This search went through 9 crystals of space group P-6m2 that contain phosphorus to find one with a minimum optical phonon frequency of 130.7 cm⁻¹, within 1.0 cm⁻¹, with the minimum optical phonon frequency obtained for each candidate in turn from PET-OMat-S calculations in UPET 0.3.1. The bulk modulus of each candidate was already known from earlier calculations and is listed below.

```
candidate,bulk modulus (GPa)
Ni2PI,88.62
Sr2AgAuP2,60.40
ScTaSbP,108.41
Ba2AgAuP2,55.50
AlCo6P4,206.27
K6AsP,12.73
Rb6AsP,10.77
Ca2AgAuP2,68.10
Sr3BiP,24.51
```

We used a trend seen in earlier results for crystals of space group P-6m2 that contain phosphorus: a higher bulk modulus mostly went with a higher minimum optical phonon frequency. The calculation for the first candidate, Ba2AgAuP2, gave 57.3 cm⁻¹. That was too low, so a crystal with a higher bulk modulus came next: ScTaSbP, whose bulk modulus was 108.41 GPa. It gave 73.2 cm⁻¹. Because the last result was too low, AlCo6P4, with a higher bulk modulus of 206.27 GPa, was calculated next and gave 130.2 cm⁻¹. That result matched 130.7 cm⁻¹ within the tolerance, so the search stopped after three runs.